# Selecting a crystal by minimum optical phonon frequency from among crystals of space group R3m

This workflow searches 10 crystals of space group R3m for a minimum optical phonon frequency of 205 cm⁻¹, accepting results within 10 cm⁻¹. Each candidate is calculated in turn with PBE+D3(BJ) in VASP 6.6.1.

Each candidate's mean nearest-neighbour distance has already been calculated. The values are summarised in the table below.

| candidate | mean nearest-neighbour distance (Å) |
|---|---|
| ScSbSe3 | 2.71 |
| GaTlTeSe | 2.66 |
| MoS2 | 2.40 |
| WS2 | 2.41 |
| MoSeS | 2.44 |
| SnPbAsP | 2.59 |
| SnPbSbP | 2.65 |
| SnPbBiP | 2.67 |
| ScInTeSe2 | 2.75 |
| VBiC2 | 2.02 |

The choice of candidate is guided by earlier results for crystals of space group R3m: in these, the mean nearest-neighbour distance and minimum optical phonon frequency mostly move in opposite directions, so a larger mean nearest-neighbour distance points to a lower minimum optical phonon frequency. The search starts with SnPbBiP. Its minimum optical phonon frequency comes out at 27 cm⁻¹. The last result is short of the target, so the search moves to MoS2, which has a smaller mean nearest-neighbour distance (2.40 Å). It returns 286 cm⁻¹. Linear estimate for the mean nearest-neighbour distance at the target: about 2.48 Å. Nearest remaining candidate: MoSeS, at 2.44 Å, giving 206 cm⁻¹. This crystal meets the target of 205 cm⁻¹, which concludes the search after three runs.